Pressure required for a given density in SnPbTeS (P4/mmm)

The aim is the pressure giving SnPbTeS (P4/mmm) a density of 6.87 g/cm³, within 0.02 g/cm³, found by PET-OMat-S calculations in UPET. The computed data cover only the settings 0, 1, 2 and 3 GPa.

Run one, at 0 GPa, gives 6.59 g/cm³.

The result is too low, and because pressure raises the density, the correction points toward 1 GPa. The run there gives 6.73 g/cm³.

By a straight line through the two latest runs, the target lies at about 2.0 GPa, so 2 GPa is next, giving 6.87 g/cm³.

The target of 6.87 g/cm³ is thus met within the tolerance.